# Finding the biaxial strain in the (001) plane at which Ti2NbN3 (I4/mmm) reaches a target volume per atom

At which biaxial strain in the (001) plane the volume per atom of Ti2NbN3 (I4/mmm) comes to 9.91 Å³, within 0.03 Å³, is settled here by calculations with PBEsol in Quantum ESPRESSO 7.5. Only the settings -1.2, 0, +1.2 and +2.4 % were available for the runs.

At 0 %, the first run yields 9.74 Å³. It is known that stretching a crystal usually gives it more volume. With the present value too low, the next run therefore uses +2.4 %, which yields 10.12 Å³.

The last two runs, joined by a straight line, place the target at about +1.1 %. At +1.2 %, the nearest setting to that, the result is 9.93 Å³. With this value inside the tolerance, the search is complete after three runs.